The question is at which biaxial strain in the (001) plane the minimum direct gap of Ge4Se3S (Pm) reaches 0.662 eV, within 0.020 eV. I answered it with LDA calculations in GPAW. These runs start from structures that had already been relaxed with rev-vdW-DF2. Runs are restricted to the following settings: -2.4, -1.6, -0.8 and 0 %.

The first run is at -0.8 % and gives 0.794 eV. The value is above the target. With a single point the direction is unknown, so I tried -2.4 % next, which gives 0.542 eV.

A linear estimate from the last two points puts the target near -1.64 %. The closest setting that can be run is -1.6 %, and it gives 0.668 eV. That meets the target within the tolerance, and the search ends there.